**The density of MgGeN2 (Pna2_1) as a function of share of Ge replaced by Si**

The goal is a density of 4.1 g/cm³ for MgGeN2 (Pna2_1), within 0.1 g/cm³. We vary the share of Ge replaced by Si and calculate with SevenNet-l3i5+D3(BJ) in SevenNet 0.13.0. Calculations are available only at 0, 25, 50, 75 and 100 %.

Run one uses 0 % and gives 4.4 g/cm³. The search began at an end of the available settings. That result exceeds the target. The next candidate is 50 %, on the only side left. It yields 3.8 g/cm³. A straight line through the last two runs reaches the target at about 25 %. The nearest available setting is 25 %. It gives 4.1 g/cm³. It matches the target of 4.1 g/cm³ within the tolerance. No further runs are needed.